**KBe2BO3F2 (R32) and biaxial strain in the (0001) plane: a step-by-step search for a wanted minimum direct gap**

Suppose we want the minimum direct gap of KBe2BO3F2 (R32) to be 8.52 eV, within 0.01 eV. At which biaxial strain in the (0001) plane does this happen? We find out through calculations with PBE0@PBE, run in GPAW. The geometry of each crystal was taken from a previous relaxation, which used PBE as its method. Only -2.25, -1.5, -0.75 and 0 % are available as settings for the runs, and any answer must be chosen from among them.

The first run is made at 0 % and gives a value of 8.55 eV. Since the first run sat at the edge of the available settings and its value was too high, all remaining candidates lie on one side. Of these, -1.5 % comes next, and it gives 8.48 eV. From a linear estimate based on the latest two runs, the target should be reached at about -0.64 %. We choose -0.75 % as the nearest setting and obtain 8.52 eV. This is close enough to 8.52 eV to count as a match, so no further runs are needed. In total we made three runs.